The task is to find, among 11 crystals that contain nitrogen, a crystal whose minimum direct gap is 2.827 eV to within 0.200 eV. I run B1WC calculations in VASP 6.6.1 for one candidate after another. The geometries were fixed in advance by a relaxation with r2SCAN, and these calculations used them as they were.

As a guide, here is the known mean atomic mass of each candidate.

```
candidate,mean atomic mass (u)
YSc3InN5 (R3m),41
GaIn3N4 (P3m1),59
AgCSN (R3m),41
AlIn3P3N (P3m1),60
Sc3AlInN5 (R3m),35
AuCSN (R3m),64
BeSiN2 (I-42d),16
PNO (Cc),20
CuCSN (R3m),30
MgSiN2 (I-42d),20
AlGa4In3N8 (Pm),48
```

For crystals that contain nitrogen, earlier results suggest that the minimum direct gap is mostly smaller where the mean atomic mass is higher. I let this guide the search. My first calculation is for YSc3InN5, and it gives 2.394 eV. Too low, so the next candidate should have a lower mean atomic mass. I pick Sc3AlInN5, with 35 u, which gives 2.817 eV. So this is the crystal the search was after, and I stop here.